I search for the pressure that brings the volume per atom of Lu2Al8Co (P4/mmm) to 15.412 Å³ ± 0.080 Å³, calculating with PBEsol in VASP. I can run calculations only at the following settings: 0, 3, 6 and 12 GPa.

Run one, at 3 GPa: 16.535 Å³.

Result so far: too high. It is known that pressure lowers the volume per atom, which points to 12 GPa. That run gives 15.390 Å³.

The value is close enough to 15.412 Å³, so I end the search after two runs.

By interpolation, the setting for exactly 15.412 Å³ is about 11.83 GPa.